## Search among crystals that contain niobium for a target refractive index

Target: a refractive index of 2.00, within 0.01. Candidates: 9 crystals that contain niobium. Each is calculated in turn with PBEsol in the unnamed code.

The following table gives the band gap of the candidates. These values come from earlier calculations.

| candidate | structure | band gap (eV) |
|---|---|---|
| NbAlO4 | P-1 | 2.73 |
| NbAlO4 | C2/m | 3.57 |
| NaLiNb2O6 | C2/c | 3.82 |
| NaNbO3 | P4mm | 1.71 |
| Cs3NbO8 | I-42m | 2.87 |
| Li2Nb2N3F3 | C2 | 1.51 |
| TaNbGa2O8 | Cm | 3.71 |
| YNbO4 | C2/m | 3.37 |
| SrCa3Nb2O9 | P-3m1 | 3.04 |

Earlier results for crystals that contain niobium show a trend. Those with a larger band gap mostly have a lower refractive index. This guides the choice of candidates.

1. The first candidate is NbAlO4 (P-1). Its refractive index comes out as 2.13.
2. Since the value is too high, SrCa3Nb2O9 follows. Its band gap of 3.04 eV is larger. The calculation gives 2.00.

This crystal matches the target of 2.00. The search is complete after two runs.